In2CuAg (Pmm2): setting the density by pressure

Search log for In2CuAg (Pmm2): which pressure gives a density of 9.512 g/cm³, with a tolerance of 0.070 g/cm³? Each point is an LDA calculation in CP2K. Of all possible settings, only 0, 4, 8 and 16 GPa can be used in a run.

The search starts at 0 GPa, which gives 9.118 g/cm³.

Result too low at this point. It is known that pressure raises the density. Following that, 4 GPa was tried and gave 9.559 g/cm³.

This meets the tolerance. Search finished.